# Finding the biaxial strain in the (010) plane that gives Sc2AlIn3N6 (P1) the volume per atom we want

Our goal here is a volume per atom of 14.729 Å³ for Sc2AlIn3N6 (P1), within 0.020 Å³. We vary the biaxial strain in the (010) plane and calculate each setting with CHGNet 0.3.0 in the chgnet package. The settings we can actually compute are -1.5, -0.75, 0, +0.75 and +1.5 %, and that is the full list.

At −0.75 %, our first calculation gives 14.562 Å³.

Right now we are too low. Here the physics helps: stretching a crystal usually gives it more volume. That points us to +0.75 %, which gives 14.731 Å³. This one lands close enough to 14.729 Å³, inside the tolerance, and the search ends.